Target: a band gap of 1.00 eV for ZrHf2S6 (single layer), within 0.03 eV. Setting: biaxial strain in its plane. Method: PBE in GPAW. The geometries come from an earlier relaxation with PBEsol. For this, the options are -2, -1, 0, +1 and +2 %, with nothing outside that list.

First up is +1 %, giving 1.25 eV. The value is too high so far. One run is not enough to tell which direction helps, so we try +2 % next, which gives 1.37 eV.

By a linear estimate from the last two points, the target sits at about -1.1 %. The run at -1 %, the closest available, gives 1.00 eV. Close enough to 1.00 eV, so no further runs are needed.